## Search among crystals that contain sulfur for a target minimum direct gap

Which of 12 crystals that contain sulfur has a minimum direct gap of 3.8 eV, within 0.1 eV? Candidates were calculated one at a time with mBJ in VASP 6.6.1. Relaxation of the structures had been done with PBEsol, ahead of the calculations listed here.

For all candidates the mean atomic mass was known in advance:

| candidate | structure | mean atomic mass (u) |
|---|---|---|
| Pb5Se3S2 | C2/m | 133.7 |
| Pb6SeS5 | C2/m | 123.5 |
| Mg4Te2SeS | P3m1 | 57.9 |
| Ge6Te2Se3S | Pm | 80.0 |
| ZnS | P6_3mc | 48.7 |
| NaBiS2 | R-3m | 74.0 |
| CdPb3Se3S | R3m | 125.4 |
| Cd2Hg2Te2SeS | Pmm2 | 124.0 |
| InCdSbS4 | I-4 | 68.2 |
| Zn6Cd2TeSeS6 | Pm | 63.5 |
| Mg6TeSeS4 | P3 | 40.1 |
| Ba2SnS3 | P-3m1 | 81.6 |

The candidates were ordered using earlier results for crystals that contain sulfur: in those, a higher mean atomic mass mostly meant a smaller minimum direct gap. The first candidate was Mg4Te2SeS, with a minimum direct gap of 2.9 eV. The result was too low. Next came Mg6TeSeS4, with a lower mean atomic mass of 40.1 u, which gave 4.1 eV. By a straight line through the last two points, the target lay at a mean atomic mass of about 44.5 u. Among the remaining candidates ZnS was nearest (48.7 u) and gave 3.9 eV. This one fell within the tolerance and was taken as the result of the search for 3.8 eV.